We have 10 crystals that contain antimony and want one with a band gap of 0.267 eV, give or take 0.060 eV. Each candidate gets its own PBEsol calculation in GPAW. A prior relaxation with LDA fixes the crystal structures used here.

For each candidate, the table lists the mean atomic mass, which is known beforehand.

```
candidate     structure  mean atomic mass (u)
B3SbAsP            Imm2                  43.3
AlIn3Sb4           Amm2                 107.3
Li3Zn2SbO6         C2/m                  30.8
Ga2InSb3           Imm2                 103.3
Al3GaSbAs3           Cm                  62.1
CoAgSb2           P-3m1                 102.6
GaGeSbSe4         I-4m2                  82.9
TaSbO5               Pm                  54.7
AlGa2InSb4         Ima2                  96.0
GaSb        zinc blende                  95.7
```

Earlier results for crystals that contain antimony show that those with a higher mean atomic mass mostly have a smaller band gap. This trend guides the choice of candidates.

First up is Al3GaSbAs3, yielding 0.850 eV. That is too high, so we pick a crystal with a higher mean atomic mass: GaSb, with 95.7 u. It gives 0.299 eV. With that, the search finds its crystal and ends.